To find the biaxial strain in the (0001) plane at which the mean nearest-neighbour distance of CaYMg4 (P-6m2) is 3.1436 Å, within 0.0020 Å, I ran a series of calculations with PBEsol in Quantum ESPRESSO. Runs are possible only at -1.6, -0.8, 0, +0.8 and +1.6 %, so that is the set of settings to choose from.

The first run, at 0 %, gave 3.1686 Å. Since the value was too high and stretching a crystal usually moves its atoms apart, the sensible next step was -1.6 %. It gave 3.1438 Å. Since this lies within the tolerance, the search was complete after two runs.